This experiment searches 11 tellurium-doped crystals that contain iodine for a substitution energy of 1.450 eV, allowing 0.060 eV either way. Each candidate is calculated separately with PET-OMat-S+D3(BJ), using UPET.

Earlier calculations give the distance to the site's neighbours for every candidate, as the following table shows.

```json
[
  {"candidate": "CdHgI4", "crystal structure": "P-4m2", "defect": "Te-doped, cell of 24 atoms", "mean distance to neighbours (Å)": 2.7717},
  {"candidate": "SbSI", "crystal structure": "Pnma", "defect": "Te-doped, cell of 24 atoms", "mean distance to neighbours (Å)": 2.9707},
  {"candidate": "AgI", "crystal structure": "wurtzite", "defect": "Te-doped, cell of 36 atoms", "mean distance to neighbours (Å)": 2.6689},
  {"candidate": "MgCdI2Br2", "crystal structure": "Pmm2", "defect": "Te-doped, cell of 24 atoms", "mean distance to neighbours (Å)": 2.7453},
  {"candidate": "BiSbSe2I2", "crystal structure": "Pmn2_1", "defect": "Te-doped, cell of 24 atoms", "mean distance to neighbours (Å)": 2.9485},
  {"candidate": "KIF4", "crystal structure": "I4/mcm", "defect": "Te-doped, cell of 24 atoms", "mean distance to neighbours (Å)": 2.0709},
  {"candidate": "YIO", "crystal structure": "P4/nmm", "defect": "Te-doped, cell of 24 atoms", "mean distance to neighbours (Å)": 3.7648},
  {"candidate": "RbKIBr", "crystal structure": "P4/mmm", "defect": "Te-doped, cell of 32 atoms", "mean distance to neighbours (Å)": 3.4153},
  {"candidate": "BiSeI", "crystal structure": "Pnma", "defect": "Te-doped, cell of 24 atoms", "mean distance to neighbours (Å)": 3.1183},
  {"candidate": "CsICl2", "crystal structure": "R-3m", "defect": "Te-doped, cell of 32 atoms", "mean distance to neighbours (Å)": 2.5709},
  {"candidate": "CuI", "crystal structure": "wurtzite", "defect": "Te-doped, cell of 36 atoms", "mean distance to neighbours (Å)": 2.4750}
]
```

A guide for the search comes from earlier results for tellurium-doped crystals that contain iodine. Within this group, a larger distance to the site's neighbours mostly goes with a higher substitution energy.

Te-doped KIF4 is calculated first, and its substitution energy is -0.743 eV. Since the value is too low, the next crystal should have a larger distance to the site's neighbours. The choice is Te-doped BiSeI, at 3.1183 Å, and it yields 1.508 eV. With this the search is complete. This crystal meets the target of 1.450 eV within the tolerance.